## Selecting a crystal from the crystals of space group R3m that contain oxygen by its mean nearest-neighbour distance

Calculations with VASP 6.6.1 at the PBEsol level were carried out candidate by candidate to find which of 15 crystals of space group R3m that contain oxygen has a mean nearest-neighbour distance of 1.773 Å within 0.010 Å. The previously known mean atomic masses of the candidates are collected in the following table.

```
candidate  mean atomic mass (u)
Sc2CdO4                    38.0
KClO3                      24.5
GePbCO                     77.0
GeSnCO                     54.8
Ca2ZrTiO6                  31.5
KBrO3                      33.4
CaZn3O4                    37.5
SrHfO3                     62.8
GaInO2                     54.1
YZnFeO4                    39.2
KIO3                       42.8
VGa3O7                     33.8
YAsO3                      42.4
InCuO3                     45.3
LiAlO2                     16.5
```

The choice among the candidates is guided by earlier results for crystals of space group R3m that contain oxygen, in which a higher mean atomic mass mostly came with a larger mean nearest-neighbour distance.

A first calculation for YAsO3 gives 1.889 Å.

The value lies above the target, and the next candidate, Ca2ZrTiO6, has a lower mean atomic mass of 31.5 u. It yields 2.030 Å.

The value for Ca2ZrTiO6 departs further from the target, against the expected trend, so the mean atomic mass is evidently not the only factor. Being too high, this led us to a candidate with a lower mean atomic mass, namely LiAlO2 (16.5 u), for which the calculation gives 1.772 Å.

After three runs, LiAlO2 yields 1.772 Å, which satisfies the target.